In this example we search among 11 crystals of space group P-3m1. The goal is a Debye temperature of 363.87 K, within 20.00 K. We run PBE calculations in VASP 6.6.1, one candidate after another.

Earlier calculations give the volume per atom of each candidate. The table below lists these values.

| candidate | volume per atom (Å³) |
|---|---|
| ScGaAu2S4 | 22.0 |
| Ge2PbS3 | 22.3 |
| Al3NiCu2 | 12.9 |
| MgSn2Se2S | 24.8 |
| MgHg2N2 | 14.7 |
| ScAl2InO6 | 10.9 |
| LaYGa2O6 | 13.6 |
| Zn2PbN2 | 14.3 |
| Sc3CuRu2 | 16.7 |
| GaIn2SbAs2 | 24.0 |
| ScInN2 | 12.3 |

The volume per atom is a good guide here. For crystals of space group P-3m1, earlier results show that a larger volume per atom mostly means a lower Debye temperature. We choose candidates with this in mind.

The first candidate is GaIn2SbAs2. Its Debye temperature comes out as 195.43 K. The result is below what we want. We turn to Sc3CuRu2, which has a smaller volume per atom of 16.7 Å³. Its calculation gives 371.70 K. This is the crystal we were looking for. The search stops here.